# Matching a prescribed density within a set of crystals of space group I-42m

The question is which of 9 crystals of space group I-42m has a density of 6.877 g/cm³, within 0.100 g/cm³. I calculate the density for one candidate at a time with mBEEF in VASP 6.6.1. I use the known mean atomic mass of each candidate, given in this table:

```
candidate,mean atomic mass (u)
BaNa2SiSe4,65.91
BaNa2SiS4,42.45
SrCaTi2O6,31.94
BaNa2SiTe4,90.22
MgCd2HgS4,72.24
GaAgHg2Te4,136.15
Al4SeCN2,28.37
Zr3SnO8,43.36
ZrSn3O8,47.95
```

Guide for the search: among crystals of space group I-42m, earlier results show that a higher mean atomic mass mostly comes with a higher density.

For the first candidate, Zr3SnO8, the result is 6.272 g/cm³.

Too low. The next candidate has a higher mean atomic mass: BaNa2SiSe4 (65.91 u). The result is 3.843 g/cm³.

The result for BaNa2SiSe4 went against the expected direction, so the mean atomic mass is not all that matters. I carry on with the search. Since the result falls short of the target, I choose GaAgHg2Te4, with a higher mean atomic mass of 136.15 u. It yields 6.937 g/cm³.

With this crystal the target is met, and I end the search after three runs.